An effective electron mass of 0.141 mₑ is wanted, within 0.030 mₑ. The candidates are 9 crystals that contain oxygen. Each is calculated in turn, with AM05 in SIESTA. For the structures, an earlier relaxation with PBEsol was used.

Earlier calculations give the following values of minimum direct gap for the candidates.

```
candidate,structure,minimum direct gap (eV)
SrSnO3,Imma,1.79
LaLuO3,P3m1,4.36
KYSi2O6,I-42m,3.49
BaAlGaCl2O3,P-62c,3.20
Ag3AsO3,R3c,2.21
SrHfO3,Imma,4.04
SrZr2PbO6,I-42m,3.41
Mg2ZrTiO6,Fm-3m,1.23
Zn3CdSn2O8,Pm,0.74
```

Among crystals that contain oxygen, a larger minimum direct gap has mostly been found together with a larger effective electron mass. The choice of candidates is guided by this.

A first calculation is made for Ag3AsO3. It gives 1.159 mₑ. This is too high. So a crystal with a smaller minimum direct gap is taken next: Zn3CdSn2O8, with 0.74 eV. It gives 0.161 mₑ. This crystal is accordingly the one looked for, and no further crystals are examined.